# Tuning the strain normal to the plane of CaF2 (fluorite) by biaxial strain in the (110) plane

The question is at which biaxial strain in the (110) plane the strain normal to the plane of CaF2 (fluorite) reaches -2.577 %, within 0.300 %. I answer it with PBEsol calculations in the unnamed plane-wave code. For this check, calculations are possible at -3, -1.5, +1.5 and +3 % only, and I cannot add intermediate settings.

The first run, at -3 %, gives 2.688 %. It is known that a crystal that is stretched in a plane usually gets thinner across it. The value I have is too high, so I stepped to +1.5 % on the appropriate side and obtained -1.265 %. A straight line through the last two runs reaches the target at about +3.0 %. The nearest available setting is +3 %, which gives -2.464 %. This is close enough to the target of -2.577 %, and the search ends after three runs.